The minimum direct gap of MgO (P6_3/mmc) should come to 3.83 eV, within 0.01 eV. The strain along [0001] under uniaxial stress that achieves this is sought with r2SCAN in Quantum ESPRESSO. Geometries were taken from PBE relaxations done before these calculations. Runs are possible only at 0, +0.75, +1.5 and +2.25 %.

The first run, at +1.5 %, gives 3.80 eV.

Below target. A second run at +0.75 % is needed to see the direction, and it gives 3.83 eV. Close enough to 3.83 eV. The search stops after two runs.